## The band gap of SiC (P6_3mc) as a function of biaxial strain in the (0001) plane: search for the target value

Sought is the biaxial strain in the (0001) plane at which SiC (P6_3mc) has a band gap of 2.784 eV, within 0.020 eV. Calculations with G0W0@PBEsol in VASP 6.6.1 are used. Structures relaxed beforehand with PBE were used. Runs are restricted to 0, +1.5, +3 and +4.5 %, and no other settings can be used.

The first run, at 0 %, gives 3.064 eV. A result above the target was obtained at the very first setting, which lay at one end of the range. Only one direction was therefore left open, and +1.5 % was run next, giving 3.007 eV. Continuing in the same direction, a run at +3 % gives 2.796 eV. Since the target is reached within the tolerance, the search is complete.